Calculations in SIESTA with optB88-vdW are used here. They should find the pressure at which Ca5Se4O (I4/mmm) reaches a volume per atom of 22.424 Å³, within 0.100 Å³. For this search, the available settings are 0, 2, 4 and 8 GPa. Values in between cannot be calculated.

First try: 0 GPa. This gives 23.931 Å³. Our value is too high. Because pressure lowers the volume per atom, the search moves toward 2 GPa. That run gives 23.114 Å³. By a straight line through the last two points, the target lies at about 3.7 GPa. The run at 4 GPa, the nearest setting, gives 22.424 Å³. That is close enough to 22.424 Å³. The search stops after three runs.